### Which pressure gives the wanted change in volume per atom for TiReMo2Te8 (P-6m2)

For TiReMo2Te8 (P-6m2), I need the pressure that brings the change in volume per atom to -4.918 %, within 0.300 %. The runs use rev-vdW-DF2 in Quantum ESPRESSO 7.5. I have no settings other than 1, 2, 3 and 4 GPa to work with.

The first run, at 4 GPa, gives -8.310 %.

I started at one end of the available settings and the value was too low. Every remaining setting lies on one side. With 2 GPa the value is -4.925 %.

This result is within the tolerance, so no further runs are needed.